Matching a required effective hole mass within crystals that contain hydrogen

This entry searches 10 crystals that contain hydrogen for an effective hole mass of 1.25 mₑ within 0.07 mₑ, calculating one candidate at a time by r2SCAN in the unnamed code. The minimum direct gap of each candidate is known from earlier calculations and is listed below.

\begin{tabular}{lr}
\hline
candidate & minimum direct gap (eV) \\
\hline
SnH5CI3N2 (Amm2) & 1.00 \\
NaCuH2O2 (C2) & 2.66 \\
LiV2HO6 (R3) & 2.69 \\
MoGeH2O6 (R-3) & 2.06 \\
KH (rock salt) & 3.88 \\
K2HF (P4/mmm) & 4.53 \\
SnAs2H5CI3 (Amm2) & 1.49 \\
TaNbH2O6 (R-3) & 3.09 \\
ZrMoH2O6 (R-3) & 2.25 \\
AlHO2 (Pa-3) & 6.45 \\
\hline
\end{tabular}

In earlier results for crystals that contain hydrogen, crystals with a larger minimum direct gap mostly had a larger effective hole mass. I rely on this when picking the next candidate.

For SnH5CI3N2, the first candidate, the result is 0.13 mₑ. Too low. I therefore pick TaNbH2O6, whose minimum direct gap is larger at 3.09 eV, and obtain 0.77 mₑ. A linear estimate from the last two results places the target near a minimum direct gap of 4.66 eV. The closest remaining candidate is K2HF (4.53 eV). It gives 1.28 mₑ. With this result the crystal matches the target, and I stop.